Tuning the volume per atom of Al2In5As5P2 (R3m) by strain along [0001] under uniaxial stress

Task: find the strain along [0001] under uniaxial stress at which Al2In5As5P2 (R3m) has a volume per atom of 27.004 Å³ (tolerance 0.020 Å³). Calculations are run with MACE-MPA-0 in MACE 0.3.16. The available settings are limited to -1, 0, +1 and +2 %.

The search begins at -1 %, which gives 26.749 Å³. The value so far is too low. Since stretching a crystal usually gives it more volume, the next setting was taken on the side this indicates: 0 %, which gave 26.881 Å³. The linear estimate is about +0.9 %. Nearest setting: +1 %. Result: 27.016 Å³. The value is within the tolerance, and the search was stopped here, after three runs.